At which biaxial strain in the (001) plane does the mean nearest-neighbour distance of Y3ZnTlP4 (P-43m) reach 2.613 Å, within 0.001 Å? We answer this with PET-OMAD-S calculations in UPET 0.3.1. We can only run the calculations at -1.6, -0.8, 0, +0.8 and +1.6 %.

Starting at 0 % yields 2.616 Å. The current value is too high, and stretching a crystal usually moves its atoms apart. We therefore try -1.6 % and get 2.610 Å. The linear estimate is about -0.80 %. We use -0.8 %, the nearest setting, and obtain 2.613 Å. That is close enough to 2.613 Å. The search stops after three runs.